At which biaxial strain in the (111) plane does the density of Cu3AsS4 (P-43m) come to 4.438 g/cm³, within 0.008 g/cm³? This is answered with PET-MAD-S 1.6 in UPET 0.3.1. The available runs are limited to 0, +1, +2 and +3 %.

The first setting is 0 %. It gives 4.494 g/cm³. So far the value is too high. It is known that stretching a crystal usually lowers its density. The search therefore moves to +2 %, which gives 4.380 g/cm³.

By a linear estimate from the last two runs, the target lies at about +1.0 %. The next run is at +1 %, the closest setting. It gives 4.435 g/cm³. That is within the tolerance, so no further run is needed.